### Search for a target minimum direct gap among crystals that contain sulfur

Which of 13 crystals that contain sulfur has a minimum direct gap of 2.17 eV, within 0.10 eV? The minimum direct gap is calculated for one candidate at a time with G0W0@HSE06 in VASP 6.6.1. Structural relaxation preceded the calculations and was done with HSE06. Each candidate's mean atomic mass, known in advance, is given below.

| candidate | mean atomic mass (u) |
|---|---|
| ZnS (zinc blende) | 48.72 |
| CaAg2S2 (P-3m1) | 63.99 |
| TiPbS3 (P4mm) | 70.25 |
| GaCuS2 (I-42d) | 49.35 |
| GaAuS2 (I-42d) | 82.70 |
| Ga2Cu2Se3S (C2) | 66.94 |
| LiGaS2 (I-42d) | 35.20 |
| ZnS (P6_3mc) | 48.72 |
| GeS2 (P4_12_12) | 45.58 |
| ZnS (wurtzite) | 48.72 |
| Mg4Te3S (Cm) | 64.01 |
| CuInS2 (I-42d) | 60.62 |
| AgGaS2 (P3m1) | 60.43 |

In earlier results for crystals that contain sulfur, those with a higher mean atomic mass mostly showed a smaller minimum direct gap. Candidates are chosen with this in mind. ZnS (wurtzite) is taken first and gives 3.89 eV. The value is too high. Ga2Cu2Se3S is calculated next, because its mean atomic mass of 66.94 u is higher. The result is 1.52 eV. From the last two results, a linear estimate gives a mean atomic mass of about 61.94 u. The closest candidate left is CuInS2 (60.62 u), which gives 1.04 eV. The value for CuInS2 runs against the expected trend, and mean atomic mass alone does not determine the outcome. Since the value is too low, GaCuS2 follows, with its lower mean atomic mass of 49.35 u. The result is 2.12 eV. This meets the target of 2.17 eV within the tolerance, so the crystal is the one looked for.